This run series determines the share of Ga replaced by In at which the mean nearest-neighbour distance of AlGa3O6 (Cm) reaches 1.9915 Å, within 0.0100 Å. Each run is a SevenNet-0 calculation in SevenNet 0.13.0. Calculations are restricted to the settings 0, 33.3, 66.7 and 100 %.

At 33.3 %, the first run gives 1.9001 Å.
The first value falls short of the target. To find the direction, a second run is made at 100 %. Its result is 2.0169 Å.
The target lies between the results at 33.3 % and 100 %. The next run is at 66.7 %, between these two settings. It gives 1.9687 Å.
The results for the neighbouring settings 66.7 % and 100 % enclose the target of 1.9915 Å. Both lie outside the tolerance. The workflow reports 66.7 % as the closest, with 1.9687 Å. A straight line through the two results crosses the target at about 82 %.

The table below lists all runs described above, in the order in which they were made.

```
share replaced (%)  mean nearest-neighbour distance (Å)
33.3                                             1.9001
100                                              2.0169
66.7                                             1.9687
```